This page records a search for the biaxial strain in the (11-20) plane at which the Fermi velocity of CrN (WC type) comes to 3.22 ×10⁵ m/s, with a tolerance of 0.01 ×10⁵ m/s. All runs use PBE in VASP 6.6.1. We can run calculations at -2.4, -1.2, 0, +1.2 and +2.4 % and at no other settings.

A first calculation at 0 % yields 3.29 ×10⁵ m/s. Too high, then, and with one run there is no telling which direction helps. A run at +2.4 % follows and yields 3.23 ×10⁵ m/s. This meets the target of 3.22 ×10⁵ m/s within the tolerance, so no further runs are needed.